Which strain along [0001] under uniaxial stress brings the density of Mn3CoSi4 (R3) to 6.134 g/cm³, within 0.005 g/cm³? Calculations with PET-OMat-S, carried out in UPET 0.3.1, settle this. Runs are possible at -3, -2, -1 and 0 % and at no other setting.

Starting at -1 %, we obtain 6.173 g/cm³. At this stage the value is too high. Because stretching a crystal usually lowers its density, the search moves to 0 %. The result is 6.135 g/cm³. The tolerance is satisfied. The search therefore ends.